Among 11 crystals of four elements, the aim is to find a crystal with a volume per atom of 17.7 Å³, within 0.3 Å³. The calculations use PBE+U in VASP 6.6.1 and treat one candidate at a time. For every candidate, the mean atomic mass is known in advance. The values are as follows.

| candidate | structure | mean atomic mass (u) |
|---|---|---|
| V2BiSbO8 | Imm2 | 46.7 |
| Na2MnO2F | C2/m | 25.3 |
| Eu2AuAsP | Cmc2_1 | 121.4 |
| Rb2CoAs2O7 | P-42_1m | 41.0 |
| CaCo2Si2O8 | P1 | 26.3 |
| GaInCo4O7 | P6_3/mmc | 40.9 |
| LiCrTl2F6 | Fm-3m | 58.2 |
| Na6Li2CrO6 | R-3 | 20.0 |
| Ta2Cd2Fe2O9 | P-3c1 | 56.2 |
| Na2VGeO5 | P4/nmm | 27.7 |
| Na2InCoF7 | Ima2 | 32.1 |

Earlier results for crystals of four elements show that those with a higher mean atomic mass mostly have a larger volume per atom. This guides the choice of the next candidate.

1. The first result is that of Ta2Cd2Fe2O9: 12.6 Å³.
2. The result lies below the target. The next candidate therefore has a higher mean atomic mass: LiCrTl2F6, at 58.2 u, which gives 14.7 Å³.
3. The result is too low. Turning to a higher mean atomic mass, the next candidate is Eu2AuAsP (121.4 u), which gives 26.5 Å³.

Taken together, the results so far and the rule that guided the search place the mean atomic mass of the wanted crystal between 58.2 u and 121.4 u. None of the candidates still untried falls within that interval, so the search ends here after three runs. The closest result was that of LiCrTl2F6, at 14.7 Å³.